Task: find the pressure at which the maximum zone-centre phonon frequency without LO shift of Ga2AsP (R3m) reaches 365 cm⁻¹, within 1 cm⁻¹. Each trial is an r2SCAN calculation in VASP. Runs can only be set up at the following settings: 0, 0.5, 1, 1.5 and 2 GPa.

The first run, at 1 GPa, gives 362 cm⁻¹. At this point the result is too low, but one run cannot show the direction. A second run at 0.5 GPa yields 360 cm⁻¹.

Since the last step went the wrong way, we go to 2 GPa instead and obtain 368 cm⁻¹. From a linear estimate based on the last two runs, the target lies near 1.44 GPa. The closest setting we can use is 1.5 GPa, giving 365 cm⁻¹. The target of 365 cm⁻¹ is now met within the tolerance, and the search is complete.